The goal was to identify which of 8 crystals of space group P-31m has a density of states near the Fermi level of 0.377 states/eV per atom to within 0.010 states/eV per atom. For this purpose, the density of states near the Fermi level was calculated with LAK in VASP 6.6.1, one candidate after another.

Values of the volume per atom for all candidates are available from earlier calculations and are listed below.

```json
[
  {"candidate": "Nb2C", "volume per atom (Å³)": 14.42},
  {"candidate": "Ta2C", "volume per atom (Å³)": 14.15},
  {"candidate": "Ta2N", "volume per atom (Å³)": 13.67},
  {"candidate": "Mo2C", "volume per atom (Å³)": 12.80},
  {"candidate": "Mo2N", "volume per atom (Å³)": 12.61},
  {"candidate": "Ti2N", "volume per atom (Å³)": 12.58},
  {"candidate": "W2C", "volume per atom (Å³)": 12.64},
  {"candidate": "Nb2N", "volume per atom (Å³)": 13.88}
]
```

Since earlier results for crystals of space group P-31m show that a lower density of states near the Fermi level is mostly found where the volume per atom is larger, the search was directed accordingly. The initial calculation, for Mo2C, gives 0.641 states/eV per atom. The value exceeds the target, and we therefore selected Nb2N, whose volume per atom of 13.88 Å³ is larger. Its calculation gives 0.378 states/eV per atom. With agreement within the tolerance, this crystal is the one sought, found after two runs.